For Pd2Si (Pnnm), which pressure brings the density of states near the Fermi level to 0.406 states/eV per atom, within 0.002 states/eV per atom? Each trial is an r2SCAN+rVV10 calculation in VASP. All structures were first relaxed with r2SCAN. The calculations here then started from them. The available settings are 0, 5, 10 and 15 GPa. There are no runs at any other setting.

The first calculation, at 0 GPa, yields 0.410 states/eV per atom. Too high at an extreme setting means the search can only move one way. The next run uses 5 GPa and returns 0.405 states/eV per atom. That is within the tolerance, so the search stops here.